# Finding a crystal with the required band gap among crystals of 5 elements

Find which of 17 crystals of 5 elements has a band gap within 0.10 eV of 1.46 eV. Each candidate is calculated in turn, using LDA in Quantum ESPRESSO.

From earlier calculations, the formation energies of the candidates are as follows.

\begin{tabular}{lr}
\hline
candidate & formation energy (eV/atom) \\
\hline
ZrHf3Te2S2O4 (P1) & -2.5138 \\
Sr4Ti2NbSnO12 (I4/mmm) & -3.2314 \\
Y2Sc6AlInN10 (P1) & -1.9155 \\
AlGaIn4P3N3 (P3m1) & -0.2179 \\
BaSrCuBrO2 (R-3m) & -2.3020 \\
GaInCd3GeO8 (Cm) & -1.6035 \\
Ca2LiLaTi4O12 (I4/mmm) & -3.4312 \\
BaNaZrBiO6 (F-43m) & -2.4853 \\
Y6GaPbBC (P4mm) & -0.4840 \\
Ba2LiLaTi4O12 (I4/mmm) & -3.4398 \\
LiTaNbAgO6 (R3) & -2.5858 \\
BaSrZnMoO6 (F-43m) & -2.7143 \\
Ba2CaZr4PbO12 (I4/mmm) & -3.3963 \\
MgCd2Hg2Te3S2 (Cm) & -0.4592 \\
Ba2Ca2HfTi3O12 (P-4) & -3.5517 \\
Zr3HfTe2S2O4 (P1) & -2.4944 \\
ZnCdHg2Te2S2 (P3m1) & -0.3030 \\
\hline
\end{tabular}

For crystals of 5 elements, earlier results show the band gap is mostly smaller where the formation energy is higher. That points the way. The first candidate is Ba2Ca2HfTi3O12. Its band gap comes out at 2.04 eV. Since the value exceeds the target, we choose a higher formation energy: BaSrZnMoO6 (-2.7143 eV/atom), which gives 2.10 eV. For BaSrZnMoO6 the value moved the wrong way, so the formation energy is clearly not the only factor. The search carries on. Since the value exceeds the target, we choose a higher formation energy: Y2Sc6AlInN10 (-1.9155 eV/atom), which gives 0.39 eV. Linearly, the target corresponds to a formation energy of about -2.4153 eV/atom. Among the remaining crystals, BaNaZrBiO6, with -2.4853 eV/atom, is nearest. It gives 1.55 eV. That matches the target within the tolerance, and the search is complete after four runs.